This section determines the pressure that gives CdPbSe2 (R3m) a band gap of 0.570 eV, within 0.020 eV, from PBEsol+D3(BJ) calculations in VASP 6.6.1. All calculations use structures that we first relax with PBEsol. The available settings are limited to 0, 1, 2 and 4 GPa.

We start at 0 GPa and obtain 1.003 eV. Because the first run already sits at the end of the available range and its result is too high, the search continues on the one remaining side with 1 GPa, which yields 0.902 eV. A straight line through the last two runs reaches the target at about 4.3 GPa. The nearest available setting is 4 GPa, which gives 0.582 eV. The search therefore ends after three runs, since the result falls within the tolerance.